Screening crystals of space group I4mm for a target volume per atom

Here we look for a crystal among 13 crystals of space group I4mm with a volume per atom of 22.110 Å³, within 0.400 Å³, calculating the volume per atom with PBEsol in VASP 6.6.1 candidate by candidate. The table below gives the known mean atomic mass for each candidate.

```
candidate      mean atomic mass (u)
LaScNiO4                         44
HfCrAlN3                         50
VCoNiSi6                         37
WSiSe5                           87
Cd4PbSe2S3                       91
HfTiSn2Pb4O12                    74
Al3NiCu                          41
AlNiCu                           50
GdIrSi3                          87
LaAlPbO4                         62
CeZnCuO4                         48
SrGdCuO4                         53
SrZnOsO4                         58
```

As a guide, earlier results show that crystals of space group I4mm with a higher mean atomic mass mostly have a larger volume per atom.

1. First up is AlNiCu, with a result of 11.719 Å³.
2. To bring the value up, a crystal with a higher mean atomic mass is needed. HfTiSn2Pb4O12, with a mean atomic mass of 74 u, gives 13.435 Å³.
3. The value falls short, so the search turns to Cd4PbSe2S3, whose mean atomic mass is higher at 91 u. Its result is 22.119 Å³.

That matches 22.110 Å³ within the tolerance, so this crystal is the one sought, found after three runs.